## VAlSe2O2 (P-6m2): adjusting the pressure to reach a set volume per atom

For VAlSe2O2 (P-6m2), we look for the pressure at which the volume per atom comes to 13.783 Å³, allowing a deviation of 0.060 Å³. Each run uses PBE+D3(BJ) in VASP 6.6.1. Calculations are available only at the following settings: 0, 2, 4 and 6 GPa.

We begin at 0 GPa and obtain 14.571 Å³. The value so far is too high. Because pressure lowers the volume per atom, the next setting should lie on the side this indicates, so we try 4 GPa. It gives 13.772 Å³. Here the result meets the target within the tolerance, and the search is complete after two runs.